**A search of crystals that contain gallium for a given effective electron mass**

We look for an effective electron mass of 0.263 mₑ, within 0.010 mₑ, among 13 crystals that contain gallium. Each candidate gets its own LDA calculation in GPAW. The band gap of every candidate has been calculated before. These values appear in the table.

\begin{tabular}{lr}
\hline
candidate & band gap (eV) \\
\hline
AlGaBAs3 (P3m1) & 0.32 \\
NbGaO4 (P2/c) & 3.20 \\
ScAlGa2S6 (R3) & 0.85 \\
Ga4AsP3 (P-43m) & 1.18 \\
Cs2LiGaH6 (P-3m1) & 1.45 \\
ScAlGaN3 (P3m1) & 1.28 \\
AlGa3O6 (R3) & 3.39 \\
ZnGa2Se4 (I-4) & 1.43 \\
NaGaS2 (I-42d) & 2.54 \\
Ga2In2Se3S (P3m1) & 0.54 \\
AlGaO3 (R32) & 4.13 \\
GaInSeS (P6\_3mc) & 0.79 \\
AlGaAsP (P3m1) & 1.08 \\
\hline
\end{tabular}

The choice is guided by earlier results. For crystals that contain gallium, a larger band gap mostly means a larger effective electron mass. First comes GaInSeS. The calculated effective electron mass is 0.113 mₑ. The result is below the target, so we pick a crystal with a larger band gap. This is Cs2LiGaH6, with 1.45 eV. It yields 0.390 mₑ. A linear estimate from the last two results points to a band gap of about 1.15 eV. The closest candidate left is Ga4AsP3, with 1.18 eV. Its result is 0.269 mₑ. The result matches the target within the tolerance. The search ends with this crystal after three runs.